The aim was to find the biaxial strain in its plane that brings the work function of C (single layer) to 4.51 eV, within 0.02 eV. I calculated it with PBEsol in VASP. Calculations are possible at 0, +1.2, +2.4 and +4.8 % only, and at no other setting.

I started at 0 %, which gives 4.31 eV.

The first run was at an extreme setting and gave a value that was too low. Only settings on one side of it remain, so I continued with +2.4 %, which gives 4.51 eV. With this result the search is finished, after two runs in total.